Task: among 10 crystals that contain magnesium, find one with a formation energy of -1.2856 eV/atom to within 0.1000 eV/atom. Candidates are calculated one after another with r2SCAN in GPAW 26.7.0.

Below is the mean nearest-neighbour distance per candidate, as found in earlier calculations.

| candidate | structure | mean nearest-neighbour distance (Å) |
|---|---|---|
| MgSiP2 | I-42d | 2.328 |
| MgO | rock salt | 2.105 |
| Mg3HgSe2S2 | Cm | 2.514 |
| Mg2AuGe | F-43m | 2.891 |
| Ba2MgWO6 | Fm-3m | 2.141 |
| CsNaMgSe2 | P-4m2 | 2.948 |
| MgSc2C2 | P-6m2 | 2.194 |
| Sr2MgWO6 | P4/mcc | 2.064 |
| MgSnBi2 | R3m | 2.869 |
| Mg7Zn | P-6m2 | 3.072 |

Earlier results for crystals that contain magnesium show that those with a larger mean nearest-neighbour distance mostly have a higher formation energy, which helps pick the next candidate.

Starting with MgSnBi2: -0.0329 eV/atom. The last result is above the target, so the search moves to a smaller mean nearest-neighbour distance. Mg3HgSe2S2, with 2.514 Å, gives -1.2434 eV/atom. This is the crystal we were looking for, found after two runs.